**Finding the biaxial strain in the (0001) plane at which Fe3RuSi4 (R3) reaches a chosen strain normal to the plane**

We want to find the biaxial strain in the (0001) plane at which Fe3RuSi4 (R3) has a strain normal to the plane of −0.27 %, within 0.06 %. The runs are done with PBEsol, using Quantum ESPRESSO 7.5. It is worth stating the constraint explicitly: the only settings available for runs are -1, -0.5, +0.5 and +1 %.

At −1 %, the starting point, the result is 0.65 %.

The value so far is too high. Since a crystal that is stretched in a plane usually gets thinner across it, the next setting should lie on the side this indicates, and so we take −0.5 %, which gives 0.32 %.

The straight line through the two most recent results crosses the target close to +0.39 %. So we run at +0.5 %, the nearest setting, and get −0.30 %.

With this the target of −0.27 % is reached within the tolerance, and the search ends after three runs.